Target band gap among crystals that contain fluorine

One candidate at a time, PBE calculations in VASP 6.6.1 give the band gap of 12 crystals that contain fluorine, until one reaches 5.334 eV within 0.300 eV.

Earlier calculations provide the formation energies below for the candidates.

```
candidate                 formation energy (eV/atom)
Cs2HfF6 (P-3m1)                               -3.486
NaLi2F3 (I4/mmm)                              -2.824
LiMgF3 (Cmcm)                                 -3.234
KMgF3 (cubic perovskite)                      -3.293
CaBPF10 (P-62m)                               -2.996
Cs2LiMoF6 (Fm-3m)                             -2.630
BaSrZn2N2F2 (P2_1/m)                          -1.497
Sb2AsNF (C2/m)                                -0.316
CsRbF2 (R-3m)                                 -2.650
NaTiTlF6 (F-43m)                              -2.992
MgZnIn4N4F4 (F-43m)                           -0.787
YScF6 (P-3m1)                                 -3.951
```

In crystals that contain fluorine, earlier results link a higher formation energy mostly to a smaller band gap. This trend guides which candidate comes next. We start with MgZnIn4N4F4, which gives 0.000 eV. The value is below the target. A candidate with a lower formation energy, NaLi2F3 at -2.824 eV/atom, gives 7.329 eV. A linear estimate from the last two results gives a formation energy of about -2.270 eV/atom. The closest remaining candidate, Cs2LiMoF6 at -2.630 eV/atom, yields 2.100 eV. Since the value falls short of the target, CsRbF2 follows, with a lower formation energy (-2.650 eV/atom) and a result of 5.373 eV. With the target of 5.334 eV met within tolerance, this crystal ends the search. In total, four runs were made.